Question: which of 11 crystals that contain gallium has a band gap of 0.48 eV, within 0.10 eV? The band gap is calculated for one candidate at a time with LDA in VASP 6.6.1. Structures: relaxed with r2SCAN before these calculations. Candidates with their known mean atomic mass:

```
candidate          mean atomic mass (u)
Sc2AlGaN4 (I-4)                   30.33
Al3GaSb4 (R3m)                    79.71
GaIn3N4 (P3m1)                    58.78
GaAl3N4 (R3m)                     25.84
GaMo2C (P6_3/mmc)                 68.41
Ga6As5N (P31m)                    67.25
Al4GaAsP4 (R3m)                   37.65
ZnGa2SnN4 (I-42m)                 47.45
GaIn4As5 (Imm2)                   90.36
AlGaIn8As10 (Cm)                  88.22
GaIn3O6 (R3)                      51.02
```

The choice of candidate relies on earlier results for crystals that contain gallium, in which a higher mean atomic mass mostly came with a smaller band gap. The first candidate, GaIn4As5, gives 0.00 eV. Since the value is below the target, Al3GaSb4 follows, with its lower mean atomic mass of 79.71 u. It gives 0.48 eV. That matches the target within tolerance. The search ends with this crystal.